For Sr3CrN3 (P6_3/m), the lattice parameter a should come to 7.3553 Å, within 0.0200 Å, and the task is to find the pressure that does this. Calculations are made with vdW-DF-cx in SIESTA 5.4.2. The calculations can be set up at 0, 2.5, 5 and 10 GPa, and at no other settings.

First run: at 2.5 GPa, the value is 7.5732 Å.
So far the result is too high. It is known that pressure usually shortens the lattice parameters. That points to 10 GPa as the next setting, and it gives 7.3689 Å.
That is close enough to the target of 7.3553 Å, and the search stops after two runs.